Selecting one of the crystals of four elements by its density

This experiment searches 12 crystals of four elements for a density of 3.24 g/cm³, allowing 0.30 g/cm³ either way. Each candidate is calculated separately with SevenNet-0, using SevenNet 0.13.0. The following table lists the candidates with their mean atomic mass, which is known beforehand.

\begin{tabular}{lr}
\hline
candidate & mean atomic mass (u) \\
\hline
Ga4NiCu4Au (P4mm) & 78.87 \\
Na2AlGaO4 (Pc) & 25.84 \\
RbNaH2O2 (Pm) & 23.75 \\
NiRuSiGe (P4mm) & 65.12 \\
NaSc2CuO4 (C2/m) & 30.06 \\
SrZr2PbO6 (P4mm) & 57.33 \\
MgSc4ZnO8 (F-43m) & 28.39 \\
CoNiPtRu (Pmmm) & 103.44 \\
LaLu2YO6 (P-3m1) & 67.38 \\
Sn3TeSeS (P3m1) & 99.13 \\
TaMoCN (P3m1) & 75.73 \\
NaLaZr2O6 (P4/mmm) & 44.03 \\
\hline
\end{tabular}

In earlier results for crystals of four elements, those with a higher mean atomic mass mostly also had a higher density. This trend is used to decide which candidate to try next.

Candidate 1 is Ga4NiCu4Au, giving 9.28 g/cm³. Because the last result exceeds the target, NaSc2CuO4 is taken next for its lower mean atomic mass of 30.06 u. Its result is 3.87 g/cm³. Joining the last two results by a straight line gives a mean atomic mass of roughly 24.38 u for the target. The nearest candidate left is RbNaH2O2 (23.75 u), and it gives 2.30 g/cm³. The straight line through the two latest results reaches the target at a mean atomic mass near 27.53 u, so MgSc4ZnO8, at 28.39 u the nearest remaining choice, is calculated next. It gives 3.85 g/cm³. Since the value is too high, the next crystal should have a lower mean atomic mass. The choice is Na2AlGaO4, at 25.84 u, and it yields 3.25 g/cm³. This crystal is the one that was looked for, so the search ends here.